We search 10 crystals that contain silicon for a mean nearest-neighbour distance of 2.462 Å, within 0.020 Å, calculating one candidate at a time with r2SCAN in the unnamed plane-wave code. The table below gives the known mean atomic mass of every candidate.

```
candidate,structure,mean atomic mass (u)
CdAg2SiTe4,I-42m,108.3
ZrSi5N8,R-3m,24.6
Si3Ge3Pb2C2,R3m,74.1
ZrRu6Si3Ge3,P-6m2,76.9
ZrTi3Si8,Amm2,38.3
ZrVSi2,Pmmm,49.6
BaNa2SiTe4,I-42m,90.2
Ni5Si3Ge2,P4/mmm,52.3
HfMoSi,Ima2,100.8
CdSiN2,P-6m2,42.1
```

Since earlier results for crystals that contain silicon mostly pair a higher mean atomic mass with a larger mean nearest-neighbour distance, the candidates are chosen accordingly.

1. A first calculation for Ni5Si3Ge2 gives 2.429 Å.
2. The value is too low, so we turn to ZrRu6Si3Ge3, whose mean atomic mass is higher at 76.9 u. Its result is 2.469 Å.

With a result inside the tolerance, this is the crystal sought, found after two runs.